### A crystal with a set transverse speed of sound, sought among elemental crystals

Sought: which of 12 elemental crystals has a transverse speed of sound of 1.32 km/s, within 0.10 km/s. The transverse speed of sound is calculated with MACE-MPA-0 in MACE 0.3.16, one candidate at a time. Known mean nearest-neighbour distance of the candidates, from previous calculations:

```json
[
  {"candidate": "Si", "structure": "diamond", "mean nearest-neighbour distance (Å)": 2.3675},
  {"candidate": "Ta", "structure": "bcc", "mean nearest-neighbour distance (Å)": 2.8740},
  {"candidate": "Cr", "structure": "bcc", "mean nearest-neighbour distance (Å)": 2.4813},
  {"candidate": "Pb", "structure": "fcc", "mean nearest-neighbour distance (Å)": 3.5360},
  {"candidate": "Te", "structure": "Pm-3m", "mean nearest-neighbour distance (Å)": 3.1951},
  {"candidate": "Ni", "structure": "hcp", "mean nearest-neighbour distance (Å)": 2.4874},
  {"candidate": "V", "structure": "bcc", "mean nearest-neighbour distance (Å)": 2.5802},
  {"candidate": "Mg", "structure": "fcc", "mean nearest-neighbour distance (Å)": 3.1878},
  {"candidate": "Sn", "structure": "diamond", "mean nearest-neighbour distance (Å)": 2.8542},
  {"candidate": "Zn", "structure": "hcp", "mean nearest-neighbour distance (Å)": 2.6523},
  {"candidate": "Pt", "structure": "fcc", "mean nearest-neighbour distance (Å)": 2.8119},
  {"candidate": "Ir", "structure": "fcc", "mean nearest-neighbour distance (Å)": 2.7271}
]
```

Previous results for elemental crystals indicate that a larger mean nearest-neighbour distance mostly comes with a lower transverse speed of sound. Candidates were chosen with this in mind. Pb is calculated first. Its transverse speed of sound comes out as 0.95 km/s. To bring the result up, Te is calculated next, with a smaller mean nearest-neighbour distance of 3.1951 Å. It gives 1.25 km/s. This crystal matches the target, so the search is stopped. Total: two runs.